**The effective hole mass of crystals that contain iodine: finding a suitable crystal**

In this exercise, the effective hole mass of 12 crystals that contain iodine is calculated candidate by candidate with PBEsol in VASP, until one is found at 0.867 mₑ within 0.040 mₑ. For each candidate, the band gap has already been calculated. The table gives these values.

| candidate | structure | band gap (eV) |
|---|---|---|
| CsRbI2 | P-3m1 | 3.8 |
| RbI | CsCl type | 3.4 |
| Bi4INO4 | C2/m | 0.3 |
| ThPbI2Br4 | Cc | 2.7 |
| Li6HS2I | C2 | 2.9 |
| Cu2AuI3 | P3m1 | 0.5 |
| Rb2SeI3Cl3 | R3m | 1.3 |
| NaInICl | P4/mmm | 0.8 |
| K5ICl4 | R-3m | 3.5 |
| NaSr2AsI2 | P-6m2 | 0.8 |
| Cs3I2Br | I4/mmm | 3.9 |
| CsGeI2Br | Cm | 0.7 |

The choice is guided by a tendency seen in earlier results for crystals that contain iodine: a larger band gap mostly goes with a larger effective hole mass.

1. The first calculation, for Cs3I2Br, yields an effective hole mass of 1.129 mₑ.
2. The result exceeds the target. We therefore turn to Li6HS2I, whose band gap is smaller at 2.9 eV, and obtain 1.138 mₑ.
3. Contrary to the guide, the value for Li6HS2I departs from the target. The band gap does not account for everything, and the search is continued. As the result is too high, we proceed to Rb2SeI3Cl3, whose band gap of 1.3 eV is smaller. The calculation gives 0.869 mₑ.

This crystal is therefore the one sought, and the search ends here.